# Searching among crystals that contain sodium for a given elastic constant C12

The goal is a crystal with an elastic constant C12 of 22 GPa, within 2 GPa, from among 9 crystals that contain sodium. Each candidate is computed separately using r2SCAN in the unnamed plane-wave code.

Values of the volume per atom from earlier calculations are given below for all candidates.

\begin{tabular}{lr}
\hline
candidate & volume per atom (Å³) \\
\hline
Na2O (Pn-3m) & 20.7 \\
NaNbO3 (R3c) & 12.0 \\
KNa2CuO2 (I4mm) & 16.8 \\
K3NaTe2O8 (P-3m1) & 17.3 \\
Na2Te (P6\_3/mmc) & 27.8 \\
ThNa2F6 (P-62m) & 13.0 \\
Na2TaNbO6 (P4/mmm) & 12.3 \\
NaIn2 (P6\_3/mmc) & 26.4 \\
NaSbO3 (cubic perovskite) & 11.9 \\
\hline
\end{tabular}

The choice is guided by earlier results for crystals that contain sodium. In these, a larger volume per atom mostly accompanies a lower elastic constant C12. Starting with NaSbO3, the result is 66 GPa. This is too high, so a crystal with a larger volume per atom is next: Na2O, with 20.7 Å³. It gives 34 GPa. Since the value is too high, the search moves to a larger volume per atom. NaIn2, with 26.4 Å³, gives 23 GPa. This crystal is the one sought, and the search ends.